For Gd2TiN3 (Immm), the biaxial strain in the (100) plane is to be found at which the volume per atom equals 13.376 Å³ within 0.030 Å³. To this end, a series of calculations is performed in SevenNet with SevenNet-0. Runs were possible at -2, -1, 0, +1 and +2 % only, and the discussion below is confined to these settings.

Beginning at 0 %, the first run returns 13.307 Å³. At +2 %, the calculation gives 13.641 Å³. This setting was selected because the preceding value was too low and because stretching a crystal usually gives it more volume. The target therefore lies between the results at 0 % and +2 %, so the next calculation is made at +1 %, between these two settings. It gives 13.471 Å³. The search ends without a setting that meets the tolerance. The settings 0 % and +1 % are adjacent, and their results enclose the target of 13.376 Å³, but both lie outside the permitted deviation. The closest result is that of 0 %, namely 13.307 Å³. Interpolating linearly between the two gives an estimate of about +0.4 %.

In summary, the complete sequence of runs is set out in the following table.

| strain (%) | volume per atom (Å³) |
|---|---|
| 0 | 13.307 |
| 2 | 13.641 |
| 1 | 13.471 |